Search over pressure for the volume per atom of Nb2SnO6 (P-3m1)

Goal: find the pressure at which the volume per atom of Nb2SnO6 (P-3m1) reaches 11.26 Å³, within 0.02 Å³. Calculations with PET-MAD-S 1.6 in UPET. The grid of settings is fixed at 0, 2, 4 and 6 GPa, so every run has to use one of these.

The first calculation, at 0 GPa, returns 11.39 Å³. Current result: too high. Because pressure lowers the volume per atom, 4 GPa is the setting to try next. The run gives 11.13 Å³. Drawing a line through the last two results gives about 2.0 GPa. At 2 GPa the result is 11.26 Å³. The target is met within tolerance after three runs. No further runs.